At which biaxial strain in the (10-10) plane does the in-plane stress of GaBSbP (P3m1) come to -2.2 GPa, within 0.4 GPa? We answer this with LDA calculations in CP2K 2026.2. The workflow supports runs at -1.6, -0.8, +0.8 and +1.6 % and at no other settings.

The first run, at +1.6 %, gives 3.6 GPa.
With the value too high at this point, the physics helps: more stretching needs more tensile stress. Following that, the next setting is -0.8 %, which gave -2.0 GPa.
We have our answer: -0.8 %, with a result of -2.0 GPa. That took two runs.